# Screening crystals that contain antimony for a target maximum zone-centre phonon frequency without LO shift

The task is to find, among 11 crystals that contain antimony, one with a maximum zone-centre phonon frequency without LO shift of 267.3 cm⁻¹ to within 20.0 cm⁻¹. I run LDA in SIESTA for one candidate after another.

I start from the known mean atomic mass of the candidates, listed here.

```
candidate,structure,mean atomic mass (u)
BiSbTe2Se,R3m,132.98
TaSbC2,R3m,81.68
GaAlSb2,R-3m,85.06
BSbN2,P-3m1,40.15
GeSb2Se4,R3m,90.29
TiIrSb,half-Heusler,120.62
Al2SbP,R3m,51.67
Mg2SbBr,R3m,62.57
VSbC2,R3m,49.18
ScSbTeSe2,R3m,90.45
GeSb2Se4,R-3m,90.29
```

For crystals that contain antimony, earlier results link a higher mean atomic mass to a lower value of maximum zone-centre phonon frequency without LO shift in most cases. I pick candidates with this in mind.

The first candidate is VSbC2, with a maximum zone-centre phonon frequency without LO shift of 726.6 cm⁻¹.

That is too high, so I take a crystal with a higher mean atomic mass next: ScSbTeSe2, whose mean atomic mass is 90.45 u. It gives 253.7 cm⁻¹.

With this crystal the search is complete after two runs.